**Minimum direct gap of MgPb2TeSe2 (Imm2) versus biaxial strain in the (010) plane: search for a target value**

Runs with PBEsol in VASP determine at which biaxial strain in the (010) plane the minimum direct gap of MgPb2TeSe2 (Imm2) comes to 0.851 eV, within 0.003 eV. The available settings are limited to -1.5, -0.75, 0, +0.75 and +1.5 %.

A first run at 0 % gives 0.804 eV. Since the value is too low and one point gives no direction, -0.75 % is tried next, giving 0.844 eV. The change went the right way but fell short, so the next run is at -1.5 %, giving 0.852 eV. This is within tolerance of the target, 0.851 eV, and the search ends after three runs.